A search over the pressure for a target volume per atom of TiC (rock salt)

The aim is to find the pressure at which the volume per atom of TiC (rock salt) equals 10.074 Å³ to within 0.020 Å³. I use PET-OMat-S calculations carried out with UPET 0.3.1. Calculations were feasible at 0, 3, 6 and 9 GPa and at no other setting.

A first calculation at 6 GPa results in 9.965 Å³. At this point my result was too low. It is known that pressure lowers the volume per atom, so the next setting I chose was 3 GPa, and it yielded 10.078 Å³. This is close enough to 10.074 Å³ to meet the tolerance, and I stopped there. Interpolated between the runs, the exact value of 10.074 Å³ lies at about 3.11 GPa.